This entry searches 8 crystals of 5 elements for a Debye temperature of 330.75 K within 10.00 K, calculating one candidate at a time by PET-MAD-S 1.6 in UPET 0.3.1.

The volume per atom of each candidate is known from earlier calculations and is listed below.

| candidate | structure | volume per atom (Å³) |
|---|---|---|
| BaSrZn2N2F2 | P4mm | 15.2 |
| ZnAu2GeTe2Se2 | P1 | 27.5 |
| ZnBeGeSnP4 | Ama2 | 20.1 |
| Zn3Be2Te3SeS | Pm | 23.2 |
| Mg2ZnHgTe3S | Pmm2 | 29.8 |
| Zn2Cd2TeSe2S | P3m1 | 26.2 |
| Zr3HfNbC3N2 | Imm2 | 12.3 |
| ZnHg3TeSe2S | Pm | 28.3 |

The choice is guided by a trend seen earlier for crystals of 5 elements. Where the volume per atom is larger, the Debye temperature is mostly lower.

ZnAu2GeTe2Se2 comes first and gives 134.01 K. To bring the value up I take ZnBeGeSnP4, whose volume per atom of 20.1 Å³ is smaller. It yields 415.68 K. A linear estimate from the last two results places the target near a volume per atom of 22.3 Å³. The closest remaining candidate is Zn3Be2Te3SeS (23.2 Å³). It gives 279.06 K. After three runs, I have not found a suitable crystal. The results and the search rule place the volume per atom of the wanted crystal between 20.1 Å³ and 23.2 Å³, and no candidate left untried lies in that interval. The nearest value I obtained was 279.06 K, for Zn3Be2Te3SeS.